For LuAl8Cu4 (I4/mmm), the density depends on the biaxial strain in the (001) plane. Using r2SCAN in VASP 6.6.1, we search for the biaxial strain in the (001) plane that gives 5.62 g/cm³, within 0.01 g/cm³. Consider only -0.5, 0, +0.5 and +1 %, since runs at any other setting are not possible here.

Start with +0.5 %. The result is 5.54 g/cm³. With the value too low, the next setting is chosen on the side indicated by the fact that stretching a crystal usually lowers its density. This is 0 %, and the result is 5.58 g/cm³.

The line through the two most recent results meets the target at roughly -0.50 %. Rounded to an available setting, this is -0.5 %, giving 5.62 g/cm³. This meets the target of 5.62 g/cm³ within the tolerance. The search ends after three runs.